Calculations in VASP with TPSS give the minimum direct gap of one candidate at a time. The search covers 13 crystals that contain sulfur. The target is 1.977 eV, within 0.090 eV. The structures were relaxed beforehand with PBEsol, a different method.

Known beforehand is the mean atomic mass of each candidate:

| candidate | mean atomic mass (u) |
|---|---|
| Ba3Ta4Pb3S16 (C2/m) | 87.3 |
| YbPbS2 (R-3m) | 111.1 |
| ZnPbSeS (P3m1) | 95.9 |
| CdHgS2 (P-4m2) | 94.3 |
| Zn3CdS4 (P-43m) | 54.6 |
| Ba3V4Pb3S16 (C2/m) | 67.3 |
| Mg5Cd3S8 (P222) | 44.7 |
| K2VAgS4 (Fddd) | 45.7 |
| BePbSeS (P3m1) | 81.8 |
| Pb3SeS2 (P-3m1) | 127.4 |
| Zn8Se3S5 (P3m1) | 57.5 |
| MgZn3Se2S2 (P3m1) | 55.3 |
| SrSO3 (P2_1/m) | 33.5 |

For crystals that contain sulfur, earlier results help. When the mean atomic mass is higher, the minimum direct gap is mostly smaller. The choice follows this trend.

1. Candidate one is ZnPbSeS. Its calculated minimum direct gap is 1.571 eV.
2. Below target, so the search turns to a lower mean atomic mass. Ba3Ta4Pb3S16 has 87.3 u and gives 1.975 eV.

It meets the tolerance. This crystal is the answer, found after two runs.